Which of 15 crystals that contain copper has a maximum zone-centre phonon frequency without LO shift of 122.0 cm⁻¹, within 20.0 cm⁻¹? We answer this by calculating the maximum zone-centre phonon frequency without LO shift of one candidate after another with PET-MAD-S 1.6 in UPET.

Below, each candidate is listed with its known mean atomic mass.

| candidate | mean atomic mass (u) |
|---|---|
| Cu3AuSn4 (C2/m) | 108 |
| Li2CuSb (Heusler) | 50 |
| Be2InCuS4 (I-42m) | 41 |
| AlInCu (Fmmm) | 68 |
| Cs2CuBiI6 (P4/mmm) | 130 |
| InCu (P4/mmm) | 89 |
| MgCu2PbTe4 (I-4) | 109 |
| CuAsS2 (Pnma) | 51 |
| AlGaCu (Fmmm) | 53 |
| Ga2CuAuS4 (I-4) | 66 |
| CuAgRhIr (P3m1) | 117 |
| Li2AlCuN2 (Pmn2_1) | 22 |
| CuBiCl4 (R-3m) | 69 |
| In2CuAg5 (Pm) | 104 |
| In2CuSn (P2_1/m) | 103 |

The choice of candidates follows a trend from earlier results for crystals that contain copper: a higher mean atomic mass mostly comes with a lower maximum zone-centre phonon frequency without LO shift. For In2CuSn, the first candidate, the maximum zone-centre phonon frequency without LO shift comes out as 181.5 cm⁻¹. This is above the target, so a crystal with a higher mean atomic mass is next: MgCu2PbTe4, with 109 u. It gives 256.5 cm⁻¹. Against the rule of thumb, MgCu2PbTe4 leads away from the target, indicating that the mean atomic mass alone does not decide the result. We continue the search. Being above the target, the result calls for a higher mean atomic mass. The next candidate, Cs2CuBiI6 at 130 u, gives 117.7 cm⁻¹. This crystal is therefore the one sought, found after three runs.